This section determines, by CHGNet 0.3.0 calculations in the chgnet package, the pressure that brings the change in volume per atom of MgCu3O4 (P-43m) to −3.4 % with a tolerance of 0.3 %. Only the settings 4, 8, 12 and 16 GPa are available for these runs.

Run one is made at 12 GPa and gives −7.8 %.

That is too low, but which way to go is not yet known from one run. A trial at 16 GPa gives −9.8 %.

On a linear estimate from the two most recent runs, the target lies near 3.2 GPa. A run at 4 GPa, the nearest available setting, gives −3.6 %.

The target is reached to within tolerance, and the search ends.